Calculations with PBEsol in VASP were used to determine at which thickness of a film with (100) faces the mean nearest-neighbour distance of PtRu (Pmn2_1) comes to 2.574 Å, within 0.003 Å. Runs are available at 4.1, 5.4, 6.8 and 8.2 Å and at no other settings, which means the setting in question can only be one of these.

At 5.4 Å, the first value obtained is 2.536 Å.

As the result is too low and the direction of change is not yet known, the next run is placed at 8.2 Å, which yields 2.572 Å.

This satisfies the tolerance, and the search is complete.